Sifting through crystals that contain nitrogen in pursuit of a given band gap

Here the search runs over 12 crystals that contain nitrogen: the aim is a band gap of 3.35 eV, within 0.10 eV, and each candidate is calculated on its own with GLLB-SC in GPAW. The crystal structures had already been relaxed with PBEsol before these calculations were made. The table below gives the mean atomic mass, already known, for each of the candidates.

| candidate | mean atomic mass (u) |
|---|---|
| GaAl3N4 (P3m1) | 25.8 |
| Ge3N4 (I-43d) | 39.1 |
| HfSi5N8 (R-3m) | 30.8 |
| Al3BN4 (C2/m) | 18.5 |
| Sn2CN4 (Aea2) | 43.6 |
| BaSrNF (R3m) | 64.5 |
| Si5GeN8 (F-43m) | 23.2 |
| GaAlN2 (Pm) | 31.2 |
| InAlN2 (R-3m) | 42.5 |
| Sn3N4 (Fd-3m) | 58.9 |
| Al3Ga5N8 (P1) | 33.9 |
| Si3N4 (P31c) | 20.0 |

For crystals that contain nitrogen, past results indicate that the mean atomic mass and the band gap tend to move in opposite directions. A higher mean atomic mass therefore points to a smaller band gap, which informs the next choice.

1. We start with Sn3N4, which gives 1.42 eV.
2. The result falls short, pointing to a crystal with a lower mean atomic mass. We take Ge3N4, at 39.1 u, and obtain 3.26 eV.

This crystal is the one the search set out to find.